Among 14 films that contain oxygen, which has an ionisation energy of 7.7 eV, within 0.1 eV? To find out, we calculated the ionisation energy of one candidate at a time with LDA in Quantum ESPRESSO.

For each candidate, the band gap is already known from earlier calculations, as listed below.

| candidate | crystal structure | film | band gap (eV) |
|---|---|---|---|
| HfO2(010) | P2_1/c | 10.3 Å | 1.82 |
| LaYO3(001) | C2/m | 11.4 Å | 3.53 |
| Bi2SeO2(101) | I4/mmm | 3.7 Å | 1.65 |
| MgZnO2(110) | P4/mmm | 6.3 Å | 1.28 |
| V2Mn2O7(010) | C2/m | 4.3 Å | 0.17 |
| AlGaO3(001) | C2/m | 22.0 Å | 1.69 |
| CaMoO4(001) | I4_1/a | 5.5 Å | 3.68 |
| GaInO3(0001) | R-3 | 14.0 Å | 1.87 |
| Ta2O5(010) | Cmmm | 12.9 Å | 0.90 |
| KNO3(010) | Pnma | 10.6 Å | 2.38 |
| MgSiO3(10-11) | R-3 | 3.9 Å | 2.90 |
| RbScO2(11-20) | R-3m | 6.4 Å | 2.74 |
| NaNbO3(11-20) | R3c | 8.1 Å | 2.84 |
| SiO2(110) | – | 12 Å, O at the surface | 3.83 |

In earlier results for films that contain oxygen, the band gap and the ionisation energy mostly rise together, so that a larger band gap goes with a higher ionisation energy. We use this to pick candidates.

Starting with SiO2(110), we obtain an ionisation energy of 8.1 eV. This is too high, so the next candidate should have a smaller band gap. We chose LaYO3(001), with a band gap of 3.53 eV, which gives 5.3 eV. Fitting a straight line to the last two results gives a band gap of about 3.79 eV for the target. The next candidate is CaMoO4(001) (3.68 eV), the nearest one remaining, which gives 7.6 eV. This crystal satisfies the target of 7.7 eV, which ends the search.